We have been determining, by calculation with LDA in VASP, which strain along [1-100] under uniaxial stress gives Hf2AgIrSn2 (R3m) an effective hole mass of 0.409 mₑ to within 0.001 mₑ. Our runs are restricted to -1.6, -0.8, 0, +0.8 and +1.6 %, which means any answer must come from among these points.

A first run at 0 % yielded 0.419 mₑ.

That was higher than wanted, but one run could not show which way to go, so we probed at −1.6 % as well and found 0.537 mₑ.

The last step went the wrong way, so we moved to the other side, to +0.8 %, which gave 0.412 mₑ.

The last step went in the right direction but not far enough, so we continued further to +1.6 %, which gave 0.409 mₑ.

This lies within the tolerance, so the search ended here after four runs.